This search covers 15 gold-doped crystals that contain silicon. The aim is a change in volume per atom of 1.55 %, with a tolerance of 0.10 %, and the change in volume per atom is computed with PBEsol in VASP 6.6.1 for one candidate at a time. Earlier calculations already give the distance to the site's neighbours for every candidate. These values are collected here.

```
candidate   crystal structure                      defect  mean distance to neighbours (Å)
Co2PdPtSi4                 Pm  Au-doped, cell of 32 atoms                            2.618
CoNiSi4                P4/mmm  Au-doped, cell of 24 atoms                            2.487
MgSiN2                   R-3m  Au-doped, cell of 28 atoms                            2.270
PdSi                     Pnma  Au-doped, cell of 32 atoms                            2.698
CoIrSi4                  R-3m  Au-doped, cell of 24 atoms                            2.533
NiPd2PtSi2              P-4m2  Au-doped, cell of 24 atoms                            2.675
YRh2Si2                I4/mmm  Au-doped, cell of 25 atoms                            2.495
Co3NiSi8                 Cmmm  Au-doped, cell of 24 atoms                            2.487
Hf2PtIrSi2             Pmc2_1  Au-doped, cell of 24 atoms                            2.536
Co3IrSi3Ge                 R3  Au-doped, cell of 32 atoms                            2.651
Pd6Si2Ge                P-62m  Au-doped, cell of 27 atoms                            2.782
ZrTi2PtSi4                 Pm  Au-doped, cell of 32 atoms                            2.689
Co3NiSi4                   R3  Au-doped, cell of 32 atoms                            2.618
Pt2Si                  I4/mmm  Au-doped, cell of 24 atoms                            2.723
CoPdSi4                P4/mmm  Au-doped, cell of 24 atoms                            2.542
```

For gold-doped crystals that contain silicon, previous results suggest that the distance to the site's neighbours and the change in volume per atom tend to move in opposite directions: a larger distance to the site's neighbours mostly means a smaller change in volume per atom. The search makes use of this.

A first run for Au-doped Pd6Si2Ge yields 0.58 %.

Since the value is too low, we picked Au-doped ZrTi2PtSi4, which has a smaller distance to the site's neighbours of 2.689 Å. The result is 1.60 %.

This is within the tolerance, so this crystal is the one sought.